This search asks which strain along [111] under uniaxial stress gives PbTe (rock salt) a mean nearest-neighbour distance of 3.272 Å, with a tolerance of 0.001 Å. The answer comes from a series of calculations with r2SCAN in the unnamed code. Only 0, +1.2, +2.4 and +3.6 % are available as settings for the runs, and any answer must be chosen from among them.

At +3.6 %, the starting point of the search, the result is 3.282 Å.

Because the current value is too high, we need to push it the other way. Here a basic physical fact helps: stretching a crystal usually moves its atoms apart. Following it, we choose +2.4 % and obtain 3.277 Å.

If we draw a straight line through the two most recent results, it meets the target near +1.2 %. We therefore run at +1.2 %, the closest available setting, and get 3.272 Å.

This is close enough to 3.272 Å to count as a match, so no further runs are needed. In total we made three runs.